The task was to set the number of layers so that GaSe (P6_3mc) had an ionisation energy of 5.9 eV, within 0.1 eV. Calculations with HSE06@PBE in GPAW answered it. Before these calculations, the structures were relaxed with PBE+D3(BJ). The answer had to come from runs at 1, 2, 3 and 4 layers. Those were the only settings allowed.

A first run at 1 layer came out at 6.3 eV. The first run sat at the edge of the available settings, and its value came out too high. That left one side to search. 2 layers came next and gave 5.9 eV. This lay within the tolerance of the target, so we stopped.